Which of 10 crystals that contain tantalum has a Debye temperature of 180.03 K, within 20.00 K? To answer this, we calculated the Debye temperature of the candidates one at a time, with PET-MAD-S 1.6 in UPET. Below, each candidate appears with its mean atomic mass, which was available from the outset.

| candidate | structure | mean atomic mass (u) |
|---|---|---|
| TaSi4Ge4C | R3m | 60 |
| HfTaC2 | P2/m | 96 |
| TaSF2 | P4/mmm | 63 |
| TaVGe | P3m1 | 102 |
| TaNb | Cmmm | 137 |
| TaCu3As2I2 | Cmm2 | 97 |
| TaNb2CN2 | P-6m2 | 68 |
| TaV2C3 | Immm | 53 |
| Ta5VC6 | C2/m | 86 |
| Ta3NbC4 | I4/mmm | 85 |

Earlier results for crystals that contain tantalum show that those with a higher mean atomic mass mostly have a lower Debye temperature, and this was used to guide the choice of candidates.

The first candidate was TaVGe, whose Debye temperature came out as 284.68 K.

This is too high, so we turned next to a crystal with a higher mean atomic mass, namely TaNb, whose mean atomic mass is 137 u. It gave 172.75 K.

That matches the target of 180.03 K, and the search was complete.